Calculations with WC in SIESTA are used to find the biaxial strain in the (10-10) plane at which the mean nearest-neighbour distance of LiCoO2 (R-3m) equals 1.9460 Å to within 0.0020 Å. Within this work, runs are possible at -3, -2, -1 and 0 % and at no other settings.

At 0 %, the first run yields 1.9571 Å. It is known that stretching a crystal usually moves its atoms apart. With the present value too high, the next run therefore uses -2 %, which yields 1.9359 Å. The last two runs, joined by a straight line, place the target at about -1.0 %. At -1 %, the nearest setting to that, the result is 1.9463 Å. With this value inside the tolerance, the search is complete after three runs.